Question for this entry: which of the 10 crystals that contain carbon reaches a longitudinal speed of sound of 7.3 km/s (within 0.2 km/s)? Each candidate gets its own PBEsol calculation in the unnamed plane-wave code.

From earlier calculations I already have the volume per atom of each candidate:

| candidate | structure | volume per atom (Å³) |
|---|---|---|
| HfTi2CN2 | I4mm | 10.328 |
| Ti4CN2 | I4/mmm | 10.765 |
| HfTa2CN2 | P3m1 | 10.970 |
| NbW2CN2 | Amm2 | 10.355 |
| Mo2AlC | P-6m2 | 12.875 |
| SiC | P2_1 | 10.365 |
| MgSn3C4N8 | R-3m | 14.484 |
| SiC3O8 | C2 | 8.634 |
| Hf3TaSiC | Aem2 | 15.656 |
| Ge3Sn2C | P3m1 | 22.261 |

Previous results for crystals that contain carbon link a larger volume per atom with a lower longitudinal speed of sound in most cases, and I choose the next candidate with that in mind. Starting with Ge3Sn2C, I get a longitudinal speed of sound of 4.5 km/s. Too low. I moved to Hf3TaSiC, whose volume per atom is smaller (15.656 Å³), and got 5.1 km/s. Below target. Next candidate: SiC, volume per atom 10.365 Å³, which is smaller. It gives 9.0 km/s. Linear estimate: volume per atom about 12.671 Å³. Nearest remaining: Mo2AlC, 12.875 Å³. Result: 7.3 km/s. This is within tolerance, so the search ends here after four runs.